Search among 10 crystals of the Cu3Au type for a Fermi velocity of 5.4 ×10⁵ m/s, within 0.1 ×10⁵ m/s. Each candidate is calculated separately with LDA (VWN), using FLEUR. The geometries come from an earlier relaxation with PBEsol.

The following table lists the mean atomic mass of the candidates, which is known beforehand.

```
candidate,mean atomic mass (u)
Zr3Hf,113
NbCd3,108
TaCd3,130
Fe3Si,49
Fe3Sn,72
Fe3Ge,60
NbRh3,100
Zr3Si,75
TaCo3,89
TiAg3,93
```

Among crystals of the Cu3Au type, a higher mean atomic mass has mostly gone with a higher Fermi velocity in earlier results. The search uses this as a guide.

The first candidate is NbCd3. Its Fermi velocity comes out at 4.9 ×10⁵ m/s. To raise the result, Zr3Hf is taken next, with a higher mean atomic mass of 113 u. It gives 4.7 ×10⁵ m/s. Zr3Hf breaks the rule of thumb: its result is further from the target. Other factors than the mean atomic mass matter here. The search continues. Since the value is below the target, we move to a higher mean atomic mass and take TaCd3, whose mean atomic mass is 130 u. The result is 5.4 ×10⁵ m/s. This crystal meets the target 5.4 ×10⁵ m/s within the tolerance, so it is the one sought. The search ends after three runs.